Searching crystals with the rock-salt structure for a target band gap

Search over 9 crystals with the rock-salt structure. Target band gap: 3.3 eV within 0.2 eV. Each candidate is a separate B3PW91 calculation in PySCF 2.15.1. Geometry relaxation was done separately, using PBEsol. The table lists the mean atomic mass of all candidates, known beforehand.

| candidate | mean atomic mass (u) |
|---|---|
| PbTe | 167.4 |
| CsF | 76.0 |
| KF | 29.0 |
| KBr | 59.5 |
| KCl | 37.3 |
| BaSe | 108.2 |
| KI | 83.0 |
| SrSe | 83.3 |
| PbSe | 143.1 |

Known trend for crystals with the rock-salt structure: as mean atomic mass rises, band gap mostly falls. The choice of candidates follows this.

1. PbTe is calculated first. It gives 1.6 eV.
2. Too low. So the next pick has a lower mean atomic mass. PbSe, with 143.1 u, gives 1.1 eV.
3. The rule of thumb fails for PbSe. Other factors besides the mean atomic mass matter. The search continues. Falling short of the target, I turned to a crystal with a lower mean atomic mass, BaSe at 108.2 u. It gives 3.2 eV.

This crystal fits. The search is complete after three runs.